Target: a minimum direct gap of 0.938 eV for ZnHgS2 (Cm), within 0.010 eV, set by biaxial strain in the (010) plane. Runs use r2SCAN in VASP 6.6.1. Settings other than -1.5, -0.75, 0, +0.75 and +1.5 % are not available.

A first run at 0 % yields 0.880 eV. The value is too low. With only one run, the direction is unknown, so -1.5 % is tried next and gives 0.998 eV. The last two runs, joined by a straight line, reach the target at about -0.74 %. The run at -0.75 %, the nearest setting, yields 0.941 eV. The result is within the tolerance, so the search stops here, after three runs.